# Searching crystals that contain boron for a chosen effective hole mass

This search goes through 10 crystals that contain boron to find one with an effective hole mass of 1.37 mₑ, within 0.02 mₑ. The effective hole mass is calculated with LAK in VASP 6.6.1, one candidate at a time. These calculations start from structures that had already been relaxed with r2SCAN. Here is the band gap of every candidate, taken from earlier calculations:

| candidate | structure | band gap (eV) |
|---|---|---|
| B4PN3 | Cm | 1.5 |
| Al2InBP4 | Cm | 1.0 |
| Ga2InBN4 | P3m1 | 1.5 |
| AlGa2BP4 | Cm | 1.5 |
| ScB4N5 | R3m | 1.7 |
| B5Sb3As2 | Imm2 | 1.1 |
| Sc2Al3B3N8 | Pm | 2.8 |
| AlGaB2N4 | R3m | 3.7 |
| AlBAs2 | I2_12_12_1 | 1.6 |
| BSi2As | I-42d | 0.6 |

Earlier results for crystals that contain boron show that those with a larger band gap mostly have a larger effective hole mass. We can use this to guide the choice.

To start, we calculate AlGa2BP4 and obtain 0.29 mₑ.

This is too low, so a crystal with a larger band gap is taken next: Sc2Al3B3N8, with 2.8 eV. It gives 1.38 mₑ.

That value is close enough to the target of 1.37 mₑ, and this crystal is the one the search was after. It took two runs.